Searching crystals of space group P3m1 that contain molybdenum for a wanted volume per atom

Here is how I searched 10 crystals of space group P3m1 that contain molybdenum for a volume per atom of 15.01 Å³, within 0.20 Å³. The runs used MACE-MPA-0 in MACE, one candidate at a time. Each candidate's mean atomic mass was already available:

\begin{tabular}{lr}
\hline
candidate & mean atomic mass (u) \\
\hline
W3MoB8 & 61.2 \\
NbCrMo & 80.3 \\
Ti4WMo3C4N4 & 48.0 \\
Mo2Si3C5 & 33.6 \\
Ti2Mo2CN3 & 42.7 \\
ZrMoN & 67.1 \\
CoPtMo2 & 111.5 \\
TaVMo & 109.3 \\
TiMoCN & 42.5 \\
HfTiMo2CN3 & 59.0 \\
\hline
\end{tabular}

I chose by mean atomic mass. In earlier results for crystals of space group P3m1 that contain molybdenum, crystals with a higher mean atomic mass mostly have a larger volume per atom. I started with Ti4WMo3C4N4, which gave 10.16 Å³. That falls short. A crystal with a higher mean atomic mass should help, so I ran TaVMo, whose mean atomic mass is 109.3 u. It gave 15.86 Å³. The result was above the target. So I went to a lower mean atomic mass and chose NbCrMo (80.3 u). That gave 15.14 Å³. This one fits, so I stopped here.